## Finding the share of S replaced by Se that gives CaS (rock salt) the wanted density

Goal: the share of S replaced by Se that brings the density of CaS (rock salt) to 3.94 g/cm³, within 0.06 g/cm³. Each run is a calculation with PET-OMAD-S in UPET. The setup allows runs at 0, 25, 50, 75 and 100 %, with no settings in between or beyond these.

First run: at 50 %, the value is 3.33 g/cm³. This is below the target. To see how the value responds, I run at 25 % as well and get 3.02 g/cm³. Linearly, the last two runs point to about 99 %. The run at 100 %, as close as the settings allow, gives 3.91 g/cm³. The target of 3.94 g/cm³ is now met within the tolerance, so the search ends after three runs.